This page tracks a search: what share of K replaced by Rb brings the volume per atom of K3AuO (Pm-3m) to 28.99 Å³, to within 0.30 Å³? The calculations use PBEsol in ABINIT 10.8.3. Only 0, 33.3, 66.7 and 100 % are available as settings for the runs.

Starting at 33.3 %, we obtain 29.61 Å³. The value is too high. With only one run we cannot tell the direction, so a second run at 0 % follows and gives 28.05 Å³. The search ends without a match. The neighbouring settings 0 % and 33.3 % bracket 28.99 Å³, yet both results miss the tolerance. 33.3 % comes closest at 29.61 Å³, and linear interpolation between the two puts the target at about 20 %.